### Selection from crystals that contain tellurium by band gap

This search targets a band gap of 2.7 eV, within 0.1 eV, among 17 crystals that contain tellurium. Each candidate is calculated separately with HSE06 in VASP 6.6.1. Prior relaxation of the structures used PBE. Each candidate's mean atomic mass, known in advance, is given in the table.

| candidate | structure | mean atomic mass (u) |
|---|---|---|
| KScTeS | R3m | 60.93 |
| Cd5HgTe2SeS3 | Pm | 99.42 |
| InSbTeS2 | Imm2 | 85.66 |
| RuTeSe | Pmn2_1 | 102.55 |
| MnTe2 | Pa-3 | 103.38 |
| Li2ZrTeO6 | R3 | 32.87 |
| Hg7Te5Se2 | R3m | 157.15 |
| B2TeS2 | I4_1md | 42.67 |
| CuAg2TeS3I | Cm | 78.75 |
| Hf2TeS3 | Ima2 | 96.79 |
| PbTe | zinc blende | 167.40 |
| SnPbTe2 | P4/mmm | 145.28 |
| ZnCd3Te2Se2 | Cmm2 | 101.97 |
| NaLiMn2Te4 | Pm | 81.28 |
| MgZnTe2 | Cmmm | 86.22 |
| Cs2TeCl6 | Fm-3m | 67.35 |
| Mg2TeS | P-4m2 | 52.07 |

Among crystals that contain tellurium, previous calculations indicate that those with a higher mean atomic mass tend to have a smaller band gap. The search uses this trend.

The first candidate is CuAg2TeS3I, with a band gap of 1.8 eV. Since the value lies below the target, we choose Mg2TeS, a crystal with a lower mean atomic mass (52.07 u). It returns 2.5 eV. The last two results, joined by a straight line, point to a mean atomic mass of roughly 44.45 u. B2TeS2, with 42.67 u, is nearest among those left and returns 2.7 eV. This crystal meets the target of 2.7 eV within the tolerance, so the search stops here.